**Which of the crystals that contain sulfur has the wanted minimum direct gap**

Search over 15 crystals that contain sulfur for a minimum direct gap of 1.519 eV, within 0.100 eV. Method: WC. Program: SIESTA. One candidate per run. Known formation energy, taken from earlier calculations, per candidate:

```
candidate	formation energy (eV/atom)
MgPbS2 (R3m)	-0.85
Ca3SiS (P3m1)	-0.91
Al2CdS4 (I-4)	-1.00
Li2AuAsS4 (P-42m)	-0.48
Mg7Te5SeS (Cm)	-0.97
MgZn2SeS2 (I-4m2)	-0.95
Ge4SnTe4S (R3m)	-0.19
PtS (P4_2/mmc)	-0.46
Na5LiS6 (Amm2)	-0.98
Rb2Pt3S4 (Fmmm)	-0.80
Cu2S (Pn-3m)	0.10
Sr2SO (R-3m)	-2.64
Cd2SeS (P3m1)	-0.60
LuSF (R-3m)	-3.03
ZnHgSeS (P3m1)	-0.44
```

For crystals that contain sulfur, earlier results indicate that the minimum direct gap is mostly smaller where the formation energy is higher. The search uses this to decide which candidate to try.

First candidate: Li2AuAsS4, with 0.360 eV. This is too low. The next candidate is Na5LiS6, whose formation energy is lower, at -0.98 eV/atom. It gives 1.527 eV. That matches 1.519 eV. Search done after two runs.